## A survey of crystals that contain nitrogen for a target minimum direct gap

Calculations with the unnamed plane-wave code, using HSE06, are performed candidate by candidate in order to find which of 10 crystals that contain nitrogen has a minimum direct gap of 0.930 eV, within 0.200 eV. The geometries used here are those obtained from an earlier relaxation with PBEsol.

The following table lists the known mean atomic mass of all candidates.

```
candidate,mean atomic mass (u)
YScN2 (P4/mmm),40.47
Sc3Ga2N5 (Immm),34.43
ScAlN2 (C2/m),24.99
B2PN (P3m1),16.65
Si3N4 (P31c),20.04
B2SbN3 (C2/m),30.90
Sc5GaN6 (P-6m2),31.55
YSc4InN6 (Pm),38.97
Al2BN3 (P3m1),17.80
Sc3InN4 (C2/m),38.21
```

Among crystals that contain nitrogen, a higher mean atomic mass has generally gone together with a smaller minimum direct gap in earlier results. The search makes use of this.

Starting with Sc3Ga2N5, one obtains a minimum direct gap of 2.241 eV. The next candidate, YScN2, has a higher mean atomic mass, namely 40.47 u, since the last result was too high. Its value is 0.949 eV. This is the crystal that was sought, and the search ends after two runs.